### Tuning the volume per atom of Ti3GeO8 (R3m) by means of the biaxial strain in the (0001) plane

The aim here is to find the biaxial strain in the (0001) plane at which Ti3GeO8 (R3m) has a volume per atom of 22.698 Å³, within 0.030 Å³, using LDA calculations in CP2K 2026.2. Calculations can be carried out only at 0, +1.2, +2.4 and +3.6 %, so any answer is restricted to these settings.

The search begins with a run at +3.6 %. The result is 23.294 Å³.

At this point the result is too high. It is known that stretching a crystal usually gives it more volume, so the search moves to +2.4 %, obtaining 23.099 Å³.

A linear estimate from the last two results puts the target at roughly -0.1 %, so the next run is at 0 %. It gives 22.701 Å³.

This lies within the tolerance, so the search ends.